Search over strain along [11-20] under uniaxial stress for a chosen mean nearest-neighbour distance of In6SbAs3N2 (P3m1)

The question is which strain along [11-20] under uniaxial stress brings the mean nearest-neighbour distance of In6SbAs3N2 (P3m1) to 2.3878 Å, within 0.0007 Å. Each run uses LDA in VASP 6.6.1. Only the settings -3, -2, -1 and 0 % are available for runs.

The first run, at -2 %, gives 2.3858 Å.
It is known that stretching a crystal usually moves its atoms apart. With the current value too low, the next setting is 0 %, giving 2.3936 Å.
The target lies between the results at -2 % and 0 %, so -1 % is next. It gives 2.3894 Å.
Between the neighbouring settings -2 % and -1 % the result passes 2.3878 Å, yet neither result is within tolerance. Closest: -1 %, with 2.3894 Å. Interpolating linearly gives about -1.4 %.